The task is to find, among 12 crystals of space group Pmm2, a crystal whose bulk modulus is 47.1 GPa to within 2.0 GPa. I run PET-OMat-S+D3(BJ) calculations in UPET 0.3.1 for one candidate after another. The table shows the mean nearest-neighbour distance of the candidates, taken from earlier calculations.

| candidate | mean nearest-neighbour distance (Å) |
|---|---|
| ZnCd3SeS3 | 2.45 |
| ZnCd3S4 | 2.44 |
| YAgTeS | 2.66 |
| Mg8Te7Se | 2.72 |
| Cd8Te7Se | 2.78 |
| Zn2CdHgTe2Se2 | 2.58 |
| Al5Sb3Te3 | 2.62 |
| Al3AsP2 | 2.38 |
| WMo3S8 | 2.40 |
| Cd4Te3S | 2.69 |
| YSc2InN4 | 2.26 |
| Cd4PTe2Br | 2.63 |

Earlier results on crystals of space group Pmm2 link a larger mean nearest-neighbour distance to a lower bulk modulus in most cases, and I rely on that when picking candidates.

For Cd8Te7Se, the first crystal I calculate, the result is 40.6 GPa. That is too low, so I turn to a crystal with a smaller mean nearest-neighbour distance: Mg8Te7Se, whose mean nearest-neighbour distance is 2.72 Å. It gives 38.4 GPa. For Mg8Te7Se the result went against the rule of thumb and away from the target. This tells me that more than the mean nearest-neighbour distance matters, and I go on with the search. Since the value is too low, I choose a crystal with a smaller mean nearest-neighbour distance, namely Cd4Te3S at 2.69 Å. Its result is 43.0 GPa. Since the value is too low, I choose a crystal with a smaller mean nearest-neighbour distance, namely YAgTeS at 2.66 Å. Its result is 47.8 GPa. So this is the crystal the search was after, and I stop here.